## Worked exercise: screening crystals that contain carbon for a given band gap

We searched among 8 crystals that contain carbon for one with a band gap of 1.3 eV, within 0.1 eV, calculating the band gap of one candidate at a time with EV93 in VASP. All crystal structures had been relaxed beforehand with r2SCAN.

For every candidate, the mean atomic mass had been known beforehand. The table below gave it.

<table>
<tr><th>candidate</th><th>structure</th><th>mean atomic mass (u)</th></tr>
<tr><td>TiSiC2</td><td>P6_3mc</td><td>25.0</td></tr>
<tr><td>SnC</td><td>zinc blende</td><td>65.4</td></tr>
<tr><td>MoSi2C3</td><td>P3m1</td><td>31.4</td></tr>
<tr><td>SiC</td><td>R3m</td><td>20.0</td></tr>
<tr><td>Sn7C</td><td>P-43m</td><td>105.4</td></tr>
<tr><td>ZrSiC2</td><td>P6_3mc</td><td>35.8</td></tr>
<tr><td>NbSi2C3</td><td>P3m1</td><td>30.9</td></tr>
<tr><td>SnC7</td><td>P-43m</td><td>25.3</td></tr>
</table>

Earlier data on crystals that contain carbon showed a higher mean atomic mass mostly paired with a smaller band gap. The next candidate was chosen with this in mind.

1. The first candidate was NbSi2C3, whose band gap came out as 0.0 eV.
2. Since the value was below the target, the search moved to a lower mean atomic mass with SiC, at 20.0 u, which gave 2.2 eV.
3. Drawing a straight line through the last two results, we estimated that the target lay at a mean atomic mass of about 24.5 u. The closest remaining candidate was TiSiC2 (25.0 u), which gave 1.1 eV.

After three runs, the search was stopped. The results gathered and the guiding rule placed the mean atomic mass of the wanted crystal between 20.0 u and 25.0 u, but no remaining candidate had a value there. Of the crystals computed, TiSiC2 came closest, with 1.1 eV.